The aim was to find the pressure at which HfNbN2 (Imma) has a lattice parameter c of 6.2417 Å, to within 0.0030 Å, using PBEsol calculations in VASP. Calculations are available only at 0, 2.5, 5 and 10 GPa, so the answer is limited to these settings.

The first run, at 0 GPa, gives 6.2725 Å.

The value so far is too high, and since pressure usually shortens the lattice parameters, the next run moved to 5 GPa, which gave 6.2410 Å.

This lies within the tolerance around the target of 6.2417 Å, so the search ends after two runs.